### Matching a wanted volume per atom across crystals of space group P2/m

Among 11 crystals of space group P2/m, the aim is to find a crystal with a volume per atom of 14.12 Å³, within 0.60 Å³. Each candidate is calculated in turn, using PBEsol in VASP 6.6.1.

The table below gives the mean atomic mass of each candidate, which is available before the search begins.

| candidate | mean atomic mass (u) |
|---|---|
| SrHfZn2Cd2Sb4 | 111 |
| Zr6HfVN8 | 56 |
| W3Mo | 162 |
| CoNi2Pt | 93 |
| Zr2Hf3TiN6 | 71 |
| Sc3AlIn2N6 | 40 |
| Li2CoGeO4 | 26 |
| Zn3Al5 | 41 |
| TiNiTe4 | 103 |
| Fe3Co3Ni2 | 58 |
| Pb6Te5Se | 163 |

In earlier results for crystals of space group P2/m, crystals whose mean atomic mass is higher mostly have a volume per atom that is larger, which serves as a guide for the selection. Starting the search, Pb6Te5Se is calculated first and gives 32.56 Å³. With the last result too high, Zn3Al5 is chosen next for its lower mean atomic mass of 41 u. Its calculation gives 15.60 Å³. The linear estimate from the last two results is a mean atomic mass of about 30 u. Among those left, Li2CoGeO4 lies closest (26 u) and gives 8.80 Å³. A linear estimate based on the last two results points to a mean atomic mass of about 38 u, so Sc3AlIn2N6, whose mean atomic mass of 40 u is nearest among those left, is calculated next. It gives 11.21 Å³. No crystal found in the search reaches 14.12 Å³, and the workflow therefore closes after four runs. Following the rule used to choose candidates, and in light of the values already computed, the mean atomic mass of the wanted crystal is expected to lie between 40 u and 41 u. None of the untried candidates does, so the search ends with Zn3Al5's 15.60 Å³ as the closest result.